We looked for a crystal with a formation energy of -1.1368 eV/atom, give or take 0.0600 eV/atom, among 10 crystals that contain tin. Candidates were calculated one by one with PBE in CP2K. From earlier calculations, the candidates have the following values of volume per atom:

```
candidate   structure  volume per atom (Å³)
ZnSn2S3         P-3m1                22.424
AgAu2Sn         P-6m2                22.670
Si4Ge2SnC        P3m1                20.323
GeSnS4           Cmmm                22.601
BaRuSnPbO6        I-4                14.118
Ge2SnS2O4          P1                18.706
AuSn2SbS5        P3m1                24.329
Ti2SnO           Cmmm                16.212
In2AuSn         P-6m2                25.705
Ba2TiSnO6      P4/mmm                14.100
```

In earlier results for crystals that contain tin, the ones with a larger volume per atom have mostly had a higher formation energy too. We use this to pick the next candidate.

The search begins with GeSnS4, at -0.0244 eV/atom. The result is above the target, so the next candidate should have a smaller volume per atom. Ti2SnO, with 16.212 Å³, comes out at -1.1633 eV/atom. That fits, so the search stops with this crystal.